# Picking a crystal by its maximum gap near the Fermi level from among cobalt-doped crystals

Using r2SCAN in the unnamed code, I searched 14 cobalt-doped crystals for a maximum gap near the Fermi level of 1.820 eV, within 0.080 eV, one calculation at a time.

Before choosing, it helps to look at the change in volume per atom of the candidates, which earlier calculations have already supplied. The table below gathers them.

| candidate | crystal structure | defect | change in volume (%) |
|---|---|---|---|
| Mg2Al3GaO8 | R-3m | Co-doped, cell of 28 atoms | -0.025 |
| CrFeO3 | R-3 | Co-doped, cell of 40 atoms | -0.371 |
| Cu3PSe4 | Pmn2_1 | Co-doped, cell of 32 atoms | -0.035 |
| Ba2LaRuO6 | P-1 | Co-doped, cell of 40 atoms | -1.436 |
| Si13Sn | R3 | Co-doped, cell of 28 atoms | -1.501 |
| Bi2SeO2 | I4/mmm | Co-doped, cell of 25 atoms | -0.518 |
| KFeSe2 | C2/c | Co-doped, cell of 32 atoms | -0.550 |
| C | diamond | Co-doped, cell of 54 atoms | 2.608 |
| GaInO3 | P6_3/mmc | Co-doped, cell of 40 atoms | 0.133 |
| LiTaO3 | R3c | Co-doped, cell of 40 atoms | -1.307 |
| ZnAl2O4 | spinel | Co-doped, cell of 28 atoms | 0.130 |
| AlCuO2 | P6_3/mmc | Co-doped, cell of 32 atoms | -0.196 |
| BiFeO3 | R3c | Co-doped, cell of 30 atoms | -0.659 |
| AlAgO2 | P6_3/mmc | Co-doped, cell of 32 atoms | -0.185 |

Earlier results offer a useful hint for cobalt-doped crystals. Those with a larger change in volume per atom mostly also have a larger maximum gap near the Fermi level, so I chose with that in mind. The search opens with Co-doped KFeSe2, whose maximum gap near the Fermi level turns out to be 0.455 eV. The value is too low, so the next candidate has a larger change in volume per atom: Co-doped GaInO3, at 0.133 %, giving 0.658 eV. That is too low, so next comes a crystal with a larger change in volume per atom: Co-doped C, with 2.608 %. It gives 2.216 eV. The window I ended up with runs from 0.133 % to 2.608 %. That is where the change in volume per atom of the crystal I wanted ought to fall, given the rule I followed and the numbers from three runs. But none of the candidates I had yet to try has a change in volume per atom inside it. The closest was Co-doped C, at 2.216 eV.